To determine at which share of Te replaced by Se the mean nearest-neighbour distance of TiWTe4 (single layer) comes to 2.620 Å (within 0.010 Å), we performed a series of PBEsol calculations with VASP. Runs can be carried out only at 0, 25, 50, 75 and 100 %, with no intermediate settings.

We began at 75 %, which yields 2.560 Å.

This falls below the target, so a second run at 25 % was needed to see which way to proceed, and it gives 2.616 Å.

The result lies close enough to 2.620 Å to fall within the tolerance, and no further runs are needed.